Matching a required volume per atom of ZrPbSeO2 (P4/mmm) through the pressure

Using PW91 in VASP, we searched for the pressure at which the volume per atom of ZrPbSeO2 (P4/mmm) came to 17.6 Å³, within 0.1 Å³. We were able to run the calculations at 0, 2.5, 5, 7.5 and 10 GPa and at no other settings.

The first setting tried was 7.5 GPa, and the result was 18.0 Å³. At this point the value was too high. From physics, pressure lowers the volume per atom. Following this, 10 GPa was run next and gave 17.7 Å³. The result was within the tolerance, and the search ended here after two runs.